# MnSnO3 (R-3): finding the right biaxial strain in the (0001) plane for a target in-plane stress

Goal for MnSnO3 (R-3): find the biaxial strain in the (0001) plane at which its in-plane stress reaches −4.295 GPa, within 0.900 GPa. We calculate this with PBEsol in Quantum ESPRESSO. The available settings are limited to -3, -1.5, +1.5 and +3 %, and the answer must be sought among these.

We started at +3 % and got 8.540 GPa. With the value too high and knowing that more stretching needs more tensile stress, we step over to +1.5 %. That run gives 4.351 GPa. From a straight line through the two latest results, the target should be near −1.6 %. At −1.5 %, the closest option, the result is −4.477 GPa. Close enough to −4.295 GPa, so we're done.